### Density of states near the Fermi level of Ta3Al2W3 (R32) as a function of share of Ta replaced by Nb

The aim is to find the share of Ta replaced by Nb at which the density of states near the Fermi level of Ta3Al2W3 (R32) equals 0.892 states/eV per atom to within 0.005 states/eV per atom. Calculations were performed with r2SCAN in VASP 6.6.1. The computed settings are restricted to 0, 33.3, 66.7 and 100 %.

The initial calculation at 100 % yields 0.927 states/eV per atom. A value that is too high at the very end of the range leaves only the settings on one side to be tried, and the search accordingly moved to 33.3 %, where the result was 0.860 states/eV per atom.

Drawing a straight line through the last two points places the target at about 65 %. The run at 66.7 %, the nearest available setting, gives 0.891 states/eV per atom. This is within the tolerance, and the search ends after three runs.